There are 9 point defects in crystals that contain antimony to choose from. The aim is a defect formation energy of 1.82 eV, within 0.06 eV. Candidates are calculated one after the other with PBE+D3 in CP2K. For each candidate, the outward shift of the neighbours has already been calculated. We collect these values here.

| candidate | crystal structure | defect | mean outward shift of neighbours (Å) |
|---|---|---|---|
| Ag3SbS3 | R3c | Sb vacancy, cell of 27 atoms | −0.15 |
| Sb2TeSe2 | R3m | Sb-on-Se antisite (6-fold site), +3% biaxial strain in the (0001) plane, cell of 35 atoms | 0.02 |
| Al2GaInSb4 | Pmm2 | Sb vacancy (next to 2 Al and 2 In), cell of 31 atoms | −0.30 |
| BiSbTe3 | – | Sb vacancy, sheet, cell of 19 atoms | 0.20 |
| InSb3Te3Se3 | P1 | Se-on-Sb antisite (site 3 of 3), cell of 30 atoms | 0.09 |
| Sb2Te2S | P1 | Te-on-Sb antisite (site 3 of 6), cell of 30 atoms | 0.05 |
| BiSb3Te6 | R3m | Sb vacancy (site 1 of 3), cell of 29 atoms | −0.03 |
| Sb2Te3 | R-3m | Sb-on-Te antisite (6-fold site), +2% biaxial strain in the (0001) plane, cell of 35 atoms | −0.07 |
| InSb3Te6 | R3m | Te vacancy (site 5 of 6), cell of 29 atoms | 0.01 |

The choice is guided by a trend. For point defects in crystals that contain antimony, those with a larger outward shift of the neighbours mostly show a lower defect formation energy. We begin with the Se-on-Sb antisite in InSb3Te3Se3. The result is 1.11 eV. The value is too low. A smaller outward shift of the neighbours is called for, so the Sb vacancy in BiSb3Te6 comes next (−0.03 Å). The result is 1.85 eV. With this result the target is met. The search ends here.